At which pressure does the maximum zone-centre phonon frequency without LO shift of KNa2CuO2 (I4mm) reach 626.2 cm⁻¹, within 4.0 cm⁻¹? We answer this with PBEsol calculations in VASP. We can run calculations at 0, 4, 8 and 12 GPa, and at no other settings.

Our first run is at 12 GPa and gives 709.0 cm⁻¹.

With the first run already at an end of the range and its value too high, there was just one direction left to go. Moving that way to 8 GPa gave 686.1 cm⁻¹.

A straight line through the last two runs reaches the target at about -2.5 GPa. The nearest available setting is 0 GPa, which gives 624.8 cm⁻¹.

This meets the tolerance, and the search ends here, having taken three runs in total.